For TiCo6Ge6 (P6/mmm), the question was at which biaxial strain in the (11-20) plane its volume per atom would equal 13.47 Å³, within 0.03 Å³. It was answered with PBE calculations run in CP2K. The settings open to the runs were limited to -2, -1, 0, +1 and +2 %.

The first calculation was done at 0 % and gave 13.13 Å³. The last value was too low. The next setting, +2 %, was taken from the side indicated by the fact that stretching a crystal usually gives it more volume, and the run gave 13.48 Å³. That value was close enough to 13.47 Å³, and the search stopped there, having taken two runs.